We search 16 crystals of space group Cm for a maximum zone-centre phonon frequency without LO shift of 295.33 cm⁻¹, allowing 20.00 cm⁻¹. The candidates are calculated one after another with PBEsol, using VASP 6.6.1.

From earlier calculations we know the volume per atom of each candidate. These values are collected below.

| candidate | volume per atom (Å³) |
|---|---|
| AlGaIn2P4 | 22.75 |
| AlGaIn4N6 | 13.83 |
| AlGa2In2P5 | 22.13 |
| Zn3CdSe4 | 23.84 |
| AlIn2BiAs2 | 29.09 |
| Al4SbAs2P | 23.74 |
| Al2GaP2N | 16.49 |
| Al3InAs3P | 23.41 |
| Y2HfGeO7 | 14.92 |
| AlIn2AsP2 | 24.47 |
| Mg2Zn3CdO6 | 12.54 |
| Al2GaSb2P | 25.80 |
| KAgCl2 | 31.81 |
| Al2InBiP2 | 25.27 |
| ZnHgSe2 | 25.54 |
| CaMg3Se4 | 28.03 |

The choice is guided by earlier results for crystals of space group Cm, in which a larger volume per atom mostly comes with a lower maximum zone-centre phonon frequency without LO shift. The search starts with Mg2Zn3CdO6, which gives 581.01 cm⁻¹. This is too high, so the next candidate should have a larger volume per atom: AlGaIn2P4, with 22.75 Å³. It gives 425.11 cm⁻¹. A straight line through the last two results puts the target at a volume per atom of about 31.25 Å³. Among the remaining candidates, KAgCl2 comes nearest, with 31.81 Å³, and gives 215.95 cm⁻¹. From a straight line through the two latest results, we expect the target near a volume per atom of 28.37 Å³. The nearest remaining candidate is CaMg3Se4, with 28.03 Å³, which gives 300.30 cm⁻¹. The search is therefore complete after four runs, and this crystal is the answer.